Among 13 arsenic-doped crystals, we look for a change in volume per atom of -1.27 %, allowing 0.10 %. Candidates are calculated one after another with r2SCAN+rVV10 in VASP 6.6.1. Earlier calculations give the distance to the site's neighbours of each candidate, listed below.

| candidate | crystal structure | defect | mean distance to neighbours (Å) |
|---|---|---|---|
| WTe2 | P6_3/mmc | As-doped, cell of 24 atoms | 2.52 |
| Mo4Te7Se | P3m1 | As-doped, cell of 36 atoms | 2.52 |
| Si3C | P-4m2 | As-doped, +1.2% biaxial strain in the (001) plane, cell of 32 atoms | 2.33 |
| Al4C3 | R-3m | As-doped, +1.5% biaxial strain in the (0001) plane, cell of 28 atoms | 2.32 |
| W3MoTe4Se4 | Pm | As-doped, cell of 24 atoms | 2.61 |
| PdS | NiAs type | As-doped, +2% biaxial strain in the (0001) plane, cell of 36 atoms | 2.54 |
| SnS2 | CdI2 type | As-doped, cell of 27 atoms | 2.51 |
| ZnPbS2 | R3m | As-doped, cell of 28 atoms | 2.45 |
| Mo2Te3S | P3m1 | As-doped, cell of 24 atoms | 2.59 |
| Ge2Bi2Te5 | P-3m1 | As-doped, cell of 36 atoms | 2.91 |
| Sn3Te4 | R-3m | As-doped, cell of 28 atoms | 2.99 |
| PbSe | rock salt | As-doped, cell of 32 atoms | 2.98 |
| TiMoTe2Se2 | P3m1 | As-doped, cell of 24 atoms | 2.50 |

Since earlier results for arsenic-doped crystals mostly pair a larger distance to the site's neighbours with a smaller change in volume per atom, we choose candidates accordingly.

As-doped WTe2 comes first, and its change in volume per atom is -1.95 %. Since the value falls short, we try As-doped ZnPbS2, whose distance to the site's neighbours is smaller at 2.45 Å. It gives 0.84 %. The last two results point, on a straight line, to a distance to the site's neighbours of about 2.50 Å. The nearest remaining crystal is As-doped TiMoTe2Se2, with 2.50 Å, giving -0.75 %. The value is above the target. The next candidate should have a larger distance to the site's neighbours. As-doped SnS2 has 2.51 Å, and it gives -1.28 %. With this result the crystal meets the target of -1.27 %, and we stop after four runs.